The task is to find, among 8 crystals of three elements, one with a band gap of 2.4 eV, within 0.1 eV. Candidates are calculated one after another with PBE0 in VASP. The atomic positions and cell shapes had already been relaxed with PBEsol, not with the method used for these calculations.

The mean atomic mass of each candidate is already known and is listed below.

| candidate | structure | mean atomic mass (u) |
|---|---|---|
| MnZnSe2 | P3m1 | 69.6 |
| MgBe2N2 | P-3m1 | 14.1 |
| Mg4AsCl5 | P-62m | 34.9 |
| Al3GaO6 | R3 | 24.7 |
| SiGeO4 | C222_1 | 27.5 |
| Si2GeS6 | C2 | 35.7 |
| Mg2SeS | P4/mmm | 39.9 |
| Rb2FeO4 | Cmcm | 41.5 |

Earlier results for crystals of three elements show that those with a higher mean atomic mass mostly have a smaller band gap, and we use this to guide the choice.

We start with Mg2SeS, which gives 3.8 eV. Because the last result is too high, the next choice is Rb2FeO4, a crystal with a higher mean atomic mass (41.5 u). It gives 4.0 eV. Contrary to the rule of thumb, Rb2FeO4 takes us away from the target. More than the mean atomic mass is at play, so the search continues. Since the result is above the target, the next candidate should have a higher mean atomic mass. We choose MnZnSe2 (69.6 u), which gives 2.4 eV. That is within the tolerance, so the search ends with this crystal.